### Picking one of the crystals of space group Cm that contain selenium by its band gap

Out of 8 crystals of space group Cm that contain selenium, I wanted one whose band gap came to 1.732 eV within 0.050 eV. I ran HSE06@PBE calculations in GPAW, one candidate after another. All structures had been relaxed with PBE first, and the calculations here were done on those. For every candidate the mean atomic mass was already available, as listed below.

\begin{tabular}{lr}
\hline
candidate & mean atomic mass (u) \\
\hline
Mg3HgSe2S2 & 61.95 \\
Mg2Hg2TeSe3 & 101.79 \\
Cd3Se2S & 87.87 \\
Zn2CdSe3 & 80.01 \\
Sn4Se5S3 & 80.49 \\
Sb4Te5Se & 120.40 \\
Mg2Zn2TeSe3 & 67.99 \\
Cd3HgSe2S2 & 94.99 \\
\hline
\end{tabular}

Earlier results for crystals of space group Cm that contain selenium showed that those with a higher mean atomic mass mostly had a smaller band gap, so I used that to guide the choice.

1. I started with Sn4Se5S3, which gave 1.018 eV.
2. Since the value was too low, I went for Mg3HgSe2S2, with a lower mean atomic mass of 61.95 u. It came out at 2.361 eV.
3. Joining the last two results with a straight line gave about 70.63 u for the mean atomic mass needed. I picked Mg2Zn2TeSe3 (67.99 u), the nearest one left, and got 2.240 eV.
4. That was too high, so I took a crystal with a higher mean atomic mass next: Zn2CdSe3, with a mean atomic mass of 80.01 u. It gave 1.658 eV.

No untried candidate had a mean atomic mass between 67.99 u and 80.01 u, which is where the results and the search rule placed the crystal we were after. I closed the search at that point. The closest value came from Zn2CdSe3, at 1.658 eV.